We look for a crystal with a Young's modulus of 220.4 GPa, allowing 10.0 GPa, among 13 crystals of two elements. One candidate at a time is calculated with r2SCAN+SOC in VASP.

For each candidate, the mean nearest-neighbour distance is already known from previous calculations:

| candidate | structure | mean nearest-neighbour distance (Å) |
|---|---|---|
| YBi | rock salt | 3.157 |
| Mg2Si | antifluorite | 2.740 |
| YPb3 | Cu3Au type | 3.438 |
| TaP | I4_1md | 2.527 |
| AlN | rock salt | 2.017 |
| Si3As4 | P-43m | 2.398 |
| YSb | rock salt | 3.105 |
| InN | rock salt | 2.331 |
| InAs | wurtzite | 2.642 |
| YPt3 | Cu3Au type | 2.898 |
| InF3 | ReO3 type | 2.072 |
| ScAl3 | Cu3Au type | 2.889 |
| ScIn3 | Cu3Au type | 3.179 |

Within crystals of two elements, the Young's modulus has mostly been lower where the mean nearest-neighbour distance is larger, according to earlier results. This rule, limited to crystals of two elements, steers the choice of candidates.

First calculated is Si3As4, and the result is 113.4 GPa. Because this is too low, we try AlN, which has a smaller mean nearest-neighbour distance (2.017 Å), and obtain 565.4 GPa. Joining the last two results by a straight line, the target falls at a mean nearest-neighbour distance of roughly 2.308 Å. Among those left, InN with 2.331 Å is nearest, and its result is 279.3 GPa. After three runs, the search ends without a match. The results so far and the rule that guided the search place the wanted crystal at a mean nearest-neighbour distance between 2.331 Å and 2.398 Å, yet none of the untried candidates falls in that range. The closest result was that of InN, at 279.3 GPa.